Finding the biaxial strain in the (110) plane that gives CrCo2Ge (Heusler) a chosen magnetocrystalline anisotropy per volume

The aim here is a magnetocrystalline anisotropy per volume of 0.11 MJ/m³ for CrCo2Ge (Heusler), to within 0.01 MJ/m³, by adjusting the biaxial strain in the (110) plane. Each trial is a calculation with PBEsol in VASP 6.6.1. It helps to keep in mind that the calculations cover just -4.5, -3, -1.5 and 0 %, and nothing beyond these settings.

We begin at 0 %, which gives 0.00 MJ/m³. The first run already used a setting at one end of the available range, and its result came out too low. That leaves only settings on one side to try, so the next run uses -1.5 %. It gives 0.01 MJ/m³. That was a move in the right direction, though it fell short. Going further, to -3 %, gives 0.05 MJ/m³. A linear estimate from the last two runs puts the target near -5.2 %. The nearest setting we can use is -4.5 %, and it yields 0.12 MJ/m³. This result is within the tolerance, which brings the search to an end.